Target minimum direct gap: 2.35 eV, within 0.08 eV. Candidates: 8 crystals of space group R3m. Calculated one by one, optB88-vdW, VASP. Before these runs, all structures were relaxed with PBE. Mean atomic mass is already known for every candidate. Listed below.

```
candidate    mean atomic mass (u)
SiGe                        50.36
SiSn                        73.40
MgZn2Cd2Te5                101.79
GeSnTeSe                    99.48
SnPbSeS                    109.24
SiC                         20.05
Al7Sb3As4                   60.99
Ti2Pt2SiGe                  97.77
```

Earlier results on crystals of space group R3m: as the mean atomic mass rises, the minimum direct gap mostly falls. A higher mean atomic mass usually means a smaller minimum direct gap. This guides which candidate to try.

Run 1 is SiSn. Its minimum direct gap comes out at 0.28 eV. This is below the target, so a crystal with a lower mean atomic mass is next: SiC, with 20.05 u. It gives 3.41 eV. Over target, so higher mean atomic mass next. Candidate SiGe, mean atomic mass 50.36 u. Result: 0.67 eV. Result: none. Wanted a crystal with a mean atomic mass between 20.05 u and 50.36 u. This follows from the results so far and the rule that guided the search. No remaining candidate has a value there. SiC was nearest, at 3.41 eV.